The aim of this part of the work was to locate the share of Br replaced by Cl for which the volume per atom of CsRbSnBr6 (F-43m) equals 38.10 Å³ within a tolerance of 0.30 Å³. The calculations were carried out with PBE in VASP. Since runs are possible only at 0, 33.3, 66.7, 83.3 and 100 %, the answer is restricted to these values.

We began at 100 %, where the calculation yields 32.96 Å³. With the first run at the edge of the range giving too low a value, the search could continue in one direction only, and the run at 66.7 % then gave 34.79 Å³. The straight line defined by the last two results crosses the target at approximately 6 %, so the next run was made at 0 %, the nearest available setting. It yields 38.25 Å³. This is close enough to the target of 38.10 Å³ to fall within the tolerance, which ended the search.